We wish to determine the pressure for which InB7P8 (Pmm2) has a volume per atom of 14.5 Å³, allowing a tolerance of 0.1 Å³. Each trial is a calculation with PBE+D3(BJ), carried out in VASP 6.6.1. The admissible settings for a run are 0, 1.5, 3 and 6 GPa. No other values can be treated.

A first calculation at 0 GPa gives a value of 16.4 Å³. We know from physics that pressure lowers the volume per atom. With the present value too high, the appropriate next setting is 1.5 GPa, and the calculation there gives 15.8 Å³. A linear estimate from the last two results places the target near 4.8 GPa. We therefore run at 6 GPa, the nearest setting available, and obtain 14.5 Å³. The result is within the tolerance, so the target of 14.5 Å³ is met and no further runs are needed.